### Locating the biaxial strain in the (001) plane that gives ZnTe (zinc blende) a chosen mean nearest-neighbour distance

For ZnTe (zinc blende), the question is which biaxial strain in the (001) plane gives a mean nearest-neighbour distance of 2.66 Å, to within 0.01 Å. It is answered with PBE calculations in VASP 6.6.1. The choice of setting is confined to -1.5, 0, +1.5 and +3 %.

Starting at 0 % gives 2.68 Å.
-1.5 % is chosen next because the value is too high and stretching a crystal usually moves its atoms apart. It gives 2.66 Å.
This is within the tolerance, so the search ends.